Which thickness of a film with (110) faces brings the electron affinity of MgSiN2 (I-42d) to 2.61 eV, within 0.02 eV? The answer is sought with PBEsol in Quantum ESPRESSO. Calculations are available only at the following settings: 4.9, 8.1, 11.4 and 14.7 Å.

The search begins at 4.9 Å, with a result of 3.03 eV.

Starting at an extreme setting gave a value above the target. The remaining candidates therefore all lie on one side, and 11.4 Å is tried next. The result is 2.66 eV.

The last step did not go far enough. At 14.7 Å the result is 2.60 eV.

Here the result meets the tolerance, and the search ends.